# On the share of W replaced by Ta required for a given distance to the site's neighbours of TiW7 (Cmmm)

The aim is to find the share of W replaced by Ta at which the distance to the site's neighbours of TiW7 (Cmmm) equals 2.7536 Å, within a tolerance of 0.0020 Å. The calculations use EAM in LAMMPS. The set of settings at which calculations were possible is limited to 0, 3.57, 7.14 and 14.29 %.

A first run is made at 3.57 %, giving 2.7454 Å. The value lies below the target. To establish the direction in which to proceed, a second run is made at 7.14 %, with the result 2.7526 Å. The target is thus reached within the tolerance, and the search ends here.